To answer at which pressure the density of SiGeO4 (C2) reaches 3.362 g/cm³ within 0.050 g/cm³, runs with PBE in VASP 6.6.1 are carried out. Only the settings 0, 3, 6 and 12 GPa were available for the runs.

First, 12 GPa is tried, giving 3.743 g/cm³.

It is known that pressure raises the density. With the present value too high, the next run therefore uses 6 GPa, which yields 3.390 g/cm³.

The search is complete after two runs, since 6 GPa gives 3.390 g/cm³, which meets the target.